Screening films that contain oxygen by ionisation energy

The question is which of 9 films that contain oxygen has an ionisation energy of 5.978 eV, within 0.090 eV. The ionisation energy is calculated with PBEsol in Quantum ESPRESSO, one candidate at a time.

The table below lists the band gap for each candidate, taken from earlier calculations.

```
candidate	crystal structure	film	band gap (eV)
TaNbO5(010)	P2_1/m	7.7 Å	2.427
GaCuO2(11-20)	P6_3/mmc	5.9 Å	0.795
CaCdS2O8(010)	Amm2	6.9 Å	3.860
Ga3NO3(0001)	P6_3/m	6.2 Å	1.685
NaNbO3(10-11)	R-3	13.3 Å	3.855
Ta2O5(010)	–	13 Å, O at the surface	0.945
NbGaO4(100)	I-4m2	7.6 Å	2.980
Y10S2O13(100)	–	11 Å, S at the surface	2.207
Cu2O(111)	Pn-3m	9.8 Å	0.580
```

Among films that contain oxygen, a larger band gap has generally gone together with a higher ionisation energy in earlier results, which helps to decide which candidate to try. The crystal GaCuO2(11-20) comes first, and its ionisation energy turns out to be 4.912 eV. The value is too low, which points to a larger band gap. The next choice, Y10S2O13(100) at 2.207 eV, yields 5.390 eV. As the result is too low, the search moves to a larger band gap and takes NbGaO4(100) (2.980 eV), which comes out at 7.246 eV. A straight line through the last two results puts the target at a band gap of about 2.452 eV. Of the candidates left, TaNbO5(010) comes nearest, at 2.427 eV, and gives 6.517 eV. The search ends here without a match. Taken together, the results so far and the rule that guided the search place the band gap of the wanted crystal between 2.207 eV and 2.427 eV, yet none of the untried candidates falls in that range. The closest value found was that of TaNbO5(010), at 6.517 eV.